Which of 14 crystals that contain nitrogen has a minimum direct gap of 3.9 eV, within 0.2 eV? The minimum direct gap is calculated for one candidate at a time. The calculations use r2SCAN in VASP. A separate method was used for the structures. They were relaxed with LDA first.

The table below shows the known mean atomic mass of each candidate.

| candidate | structure | mean atomic mass (u) |
|---|---|---|
| Ga3PN2 | Imm2 | 44.69 |
| Ta3Al3N8 | P-6 | 52.56 |
| Zn2SiGeN4 | P2_1 | 35.94 |
| LiSi2N3 | Cmc2_1 | 17.52 |
| YSc3InN5 | Cm | 40.86 |
| Al2InN3 | P3m1 | 35.13 |
| ScInN2 | Pna2_1 | 46.95 |
| YScIn2N4 | P2/m | 52.44 |
| YScAlN3 | Imm2 | 33.81 |
| SiGe5N8 | I-4 | 35.95 |
| Sc5GaN6 | P-3m1 | 31.55 |
| Mg2SiGeN4 | Pc | 25.67 |
| GeSn2N4 | P2_1/m | 52.30 |
| GaIn5N6 | P31m | 60.66 |

Earlier results for crystals that contain nitrogen show a trend. Those with a higher mean atomic mass mostly have a smaller minimum direct gap. This guides the choice.

The first candidate is GaIn5N6. Its minimum direct gap comes out at 0.4 eV.

The value falls short. So the search moves to a lower mean atomic mass. Next is Sc5GaN6, with 31.55 u. It yields 1.6 eV.

The value is too low. The next crystal, LiSi2N3, has a lower mean atomic mass: 17.52 u. It gives 6.3 eV.

A straight line through the last two results puts the target at a mean atomic mass of about 24.68 u. Among the crystals left, Mg2SiGeN4 comes nearest, at 25.67 u. It gives 4.5 eV.

Consider where the search now stands. Judging by the results and the search rule, the wanted mean atomic mass lies between 25.67 u and 31.55 u. Every candidate still untried falls outside this interval. The best result so far is that of Mg2SiGeN4. It reached 4.5 eV. The search therefore closes without a match.